## Matching a required minimum direct gap within sheets that contain gallium

Target: minimum direct gap of 2.505 eV (tolerance 0.090 eV). Candidates: 10 sheets that contain gallium. Method: r2SCAN, the unnamed code, one candidate per run.

Values of the mean nearest-neighbour distance, known from earlier calculations, are:

| candidate | mean nearest-neighbour distance (Å) |
|---|---|
| GaCl3 | 2.373 |
| Nb2GaInSe4S4 | 2.435 |
| Ga2Sb4Te9 | 2.857 |
| GaN | 1.837 |
| Ga3In3Te3Se2S | 2.592 |
| GaInTe2 | 2.647 |
| Ga6Se5S | 2.425 |
| Ga6TeSe3S2 | 2.431 |
| ZnGa2S4 | 2.277 |
| Ga2TeSe | 2.504 |

Earlier results for sheets that contain gallium show that those with a larger mean nearest-neighbour distance mostly have a smaller minimum direct gap. This guides the choice of candidates.

Ga2Sb4Te9 is calculated first. Result: 0.594 eV.

Since the value is below the target, Nb2GaInSe4S4 is chosen for its smaller mean nearest-neighbour distance (2.435 Å). Result: 0.374 eV.

With Nb2GaInSe4S4, the search moved away from the target, showing that mean nearest-neighbour distance is not all that counts. Since the value is below the target, GaN is chosen for its smaller mean nearest-neighbour distance (1.837 Å). Result: 2.925 eV.

Since the value is above the target, GaCl3 is chosen for its larger mean nearest-neighbour distance (2.373 Å). Result: 4.565 eV.

The result for GaCl3 moved away from the target, contrary to the rule of thumb. Mean nearest-neighbour distance is therefore not the only factor. Since the value is above the target, Ga6TeSe3S2 is chosen for its larger mean nearest-neighbour distance (2.431 Å). Result: 2.533 eV.

This is the crystal being searched for, and the search ends.